Among 13 crystals that contain iodine, a crystal with a maximum zone-centre phonon frequency without LO shift of 185.08 cm⁻¹ within 20.00 cm⁻¹ is sought. The maximum zone-centre phonon frequency without LO shift is calculated for one candidate at a time, with PET-OMat-S in UPET. For each candidate, the bulk modulus has been obtained in earlier calculations. The values are as follows.

```
candidate     structure  bulk modulus (GPa)
BaNa2IN          P4/mmm               25.56
Ni2PI             P-6m2               88.62
AgI         zinc blende               26.26
SrZrPI              R3m               43.71
MgHf2IN3         P4/mmm              114.46
Li2IBr           P4/mmm               21.43
Mn2PI             P-6m2               19.09
Nb2Se8I            I422               15.03
Cs2Ag2IBr5         Fmm2               10.91
CuI         zinc blende               40.58
Ni8PI               P-4              143.82
Mg3CdI2N2          Cmm2               49.02
Fe2PI             P-6m2               54.14
```

Among crystals that contain iodine, a higher bulk modulus has mostly gone with a higher maximum zone-centre phonon frequency without LO shift in earlier results. The choice of candidate is guided by this.

The first candidate is AgI, with a calculated maximum zone-centre phonon frequency without LO shift of 88.81 cm⁻¹. With the result too low, Mg3CdI2N2 is calculated next, as its bulk modulus of 49.02 GPa is higher. The value obtained is 542.57 cm⁻¹. With the result too high, CuI is calculated next, as its bulk modulus of 40.58 GPa is lower. The value obtained is 123.34 cm⁻¹. By linear estimate, the target corresponds to a bulk modulus of about 41.82 GPa. The next candidate is therefore SrZrPI, whose bulk modulus is 43.71 GPa. It gives 310.92 cm⁻¹. The search is closed without a match. A bulk modulus between 40.58 GPa and 43.71 GPa is called for by the results and the search rule, but none of the untried candidates lies in that interval. The nearest value was found for CuI (123.34 cm⁻¹).